For LiBr (rock salt) we search for the pressure that gives an elastic constant C11 of 162.61 GPa within 6.00 GPa. Each run is a PBE calculation in Quantum ESPRESSO. The setup allows runs at 0, 5, 10 and 15 GPa and at nothing in between.

A first calculation at 0 GPa yields 42.38 GPa. Because the first run already used an extreme setting and its value was too low, the search can only move in one direction. We tried 10 GPa next, which gives 124.02 GPa. A straight line through the last two runs reaches the target at about 14.7 GPa. The nearest setting we can use is 15 GPa, and it gives 161.04 GPa. This is within the tolerance, and the search is complete after three runs.